Tuning the strain along [11-20] under uniaxial stress to reach a chosen volume per atom in BaFe2S4 (P6_322)

The goal is a volume per atom of 24.34 Å³ for BaFe2S4 (P6_322), within 0.01 Å³. We look for the strain along [11-20] under uniaxial stress that gives it. The runs use PET-OMat-S in UPET 0.3.1. The catch is that runs exist for -2, -1, 0 and +1 % and for nothing in between.

The first run is at 0 %. It gives 24.39 Å³. The value came out too high. What we know is that stretching a crystal usually gives it more volume. So -1 % is the sensible next step. It gives 24.34 Å³. That result falls inside the tolerance. The search ends here, with two runs in total.